## Screening crystals of space group Pmm2 by minimum optical phonon frequency

Among 14 crystals of space group Pmm2, we look for one with a minimum optical phonon frequency of 56.8 cm⁻¹, to within 3.0 cm⁻¹. Each candidate is calculated in turn, with PET-MAD-S 1.6 in UPET. Earlier calculations give us the bulk modulus of every candidate, listed below.

| candidate | bulk modulus (GPa) |
|---|---|
| Al4As3P | 70.4 |
| InAuPdPt | 138.9 |
| Al4SbAs2P | 64.4 |
| Ti2TaNbSi4 | 146.1 |
| MgCdHg2Se4 | 46.8 |
| GaIn3SbP3 | 59.8 |
| Ti4V3MoN4 | 198.5 |
| SrZr2PbS6 | 49.7 |
| In4B4As3P5 | 93.5 |
| Al2CuAg | 98.6 |
| Zn3CdTe3S | 48.2 |
| Ta2SiC | 205.8 |
| Mg3CdTe3S | 40.7 |
| Sr2Li2AsP | 41.8 |

Earlier results for crystals of space group Pmm2 show that those with a higher bulk modulus mostly have a higher minimum optical phonon frequency. We use this to guide the choice.

1. The first candidate, Zn3CdTe3S, comes out at 41.0 cm⁻¹.
2. Too low, so we move to a higher bulk modulus and try Al4SbAs2P (64.4 GPa), which gives 72.5 cm⁻¹.
3. A linear estimate from the last two results points to a bulk modulus of roughly 56.3 GPa. The closest remaining candidate is GaIn3SbP3, at 59.8 GPa, which gives 49.7 cm⁻¹.

Let's close this search. Our rule and the runs so far tell us the right crystal should sit between 59.8 GPa and 64.4 GPa in bulk modulus. There is no remaining candidate in that interval. Of everything we computed, GaIn3SbP3 came closest, with 49.7 cm⁻¹.